### Search for the pressure that gives Zn2TeS (P3m1) a target lattice parameter a

Sought: the pressure at which the lattice parameter a of Zn2TeS (P3m1) reaches 4.0660 Å, within 0.0020 Å. This is answered by calculations with PBE in GPAW. Runs can be performed at the following settings only: 0, 0.5, 1 and 1.5 GPa.

The first run is made at 0 GPa. Result: 4.1039 Å. So far the result is too high. It is known that pressure usually shortens the lattice parameters. The next setting was therefore 1 GPa, which gave 4.0776 Å. A linear estimate from the last two runs puts the target near 1.44 GPa. The closest setting available is 1.5 GPa, which gives 4.0653 Å. The target is reached within the tolerance, and the search is stopped.